Setting the band gap of Na3P (P6_3/mmc) by adjusting the thickness of a film with (0001) faces

I ask at which thickness of a film with (0001) faces the band gap of Na3P (P6_3/mmc) reaches 0.770 eV, within 0.008 eV, and answer this with r2SCAN calculations in VASP. The structures used here had been relaxed beforehand with PBEsol, a different method. Calculations were feasible at 4.4, 8.8, 13.2 and 17.5 Å and at no other setting.

The initial run at 13.2 Å gives a value of 0.915 eV. This is too high, and a single run does not show which direction to take, so I run a second calculation at 8.8 Å. It gives 0.912 eV. The last step helped but did not go far enough. A run further on, at 4.4 Å, yields 0.772 eV. This is close enough to 0.770 eV to meet the tolerance, and I stopped there.

All calculations described above appear in the following table, in the order they were made.

```
thickness (Å)  band gap (eV)
13.2                   0.915
8.8                    0.912
4.4                    0.772
```